The search looks among 15 crystals of space group P1 for one with a band gap of 1.64 eV ± 0.10 eV. Candidates are calculated one by one with r2SCAN in VASP. The table below lists the formation energy of every candidate, taken from earlier calculations.

| candidate | formation energy (eV/atom) |
|---|---|
| Si3Ge2SnPb2C4 | 0.61 |
| Cs3P2Br4Cl5 | -1.34 |
| Al4Ga2Sb3AsP2 | -0.41 |
| Ga4In2SbAs3P2 | -0.39 |
| CdCu2GeTe4 | -0.17 |
| Be2SiGeAs2P2 | -0.33 |
| Al4Cu4Te3SeS4 | -0.70 |
| ZnCd2HgS4 | -0.68 |
| Co6PtRh4Ir | -0.02 |
| LuScSiGeO7 | -3.15 |
| CdSiGeSnO7 | -2.10 |
| Ta6NbSbN8O8 | -1.92 |
| Al4Cu4TeSe3S4 | -0.81 |
| AlIn3P2O10 | -2.27 |
| Rb4B4Se9S3 | -0.72 |

For crystals of space group P1, earlier results indicate that the band gap is mostly smaller where the formation energy is higher. The choice of candidates follows this trend. The first candidate is Co6PtRh4Ir, with a band gap of 0.00 eV. Too low. Next is Cs3P2Br4Cl5, whose formation energy is lower at -1.34 eV/atom. Result: 2.09 eV. A straight line through the last two results puts the target at a formation energy of about -1.06 eV/atom. Of the remaining crystals, Al4Cu4TeSe3S4 comes nearest (-0.81 eV/atom) and gives 1.73 eV. This crystal meets the target of 1.64 eV, and the search stops here.